Screening of films that contain tin by surface energy

Which of 12 films that contain tin has a surface energy of 1.40 J/m², within 0.06 J/m²? The surface energy is calculated with PET-MAD-S 1.6 in UPET, one candidate at a time.

For each candidate, the mean nearest-neighbour distance from earlier calculations is given in the table.

```
candidate         crystal structure    film  mean nearest-neighbour distance (Å)
Sn2PbS3(10-10)                P-3m1   7.2 Å                                2.647
CuAu3Sn4(100)                  C2/m   5.4 Å                                2.663
CdSnTeSe(11-20)                 R3m   6.4 Å                                2.732
Ni2AgSn(110)                Heusler   4.3 Å                                2.595
GeSnTe2(110)                 P4/mmm   9.2 Å                                2.991
Ge2SnTe2Se(010)                P3m1   4.2 Å                                2.725
Sc2Ni2Sn(100)                P4/mbm   3.5 Å                                2.485
Cs2SnCl6(110)                 Fm-3m  11.0 Å                                2.707
SnPb2TeSe2(010)                Imm2  12.4 Å                                2.863
WSnTe2S2(110)                  Imm2  16.1 Å                                2.545
SnPb2Se2S(11-20)               P3m1   4.3 Å                                2.715
Si2SnC3(100)                   Imm2   9.7 Å                                1.889
```

Earlier results for films that contain tin show that those with a larger mean nearest-neighbour distance mostly have a lower surface energy. This trend guides the choice of candidates.

The first candidate is SnPb2TeSe2(010), with a surface energy of 0.11 J/m². Being below the target, this calls for a smaller mean nearest-neighbour distance. Sc2Ni2Sn(100), at 2.485 Å, gives 1.65 J/m². A linear estimate from the last two results places the target near a mean nearest-neighbour distance of 2.546 Å. The closest remaining candidate is WSnTe2S2(110), at 2.545 Å, with 0.32 J/m². The search produced no match. Its rule and the results obtained narrow the required mean nearest-neighbour distance to between 2.485 Å and 2.545 Å, and no candidate still untested lies in that range. Of the crystals computed, Sc2Ni2Sn(100) gave the closest value, 1.65 J/m².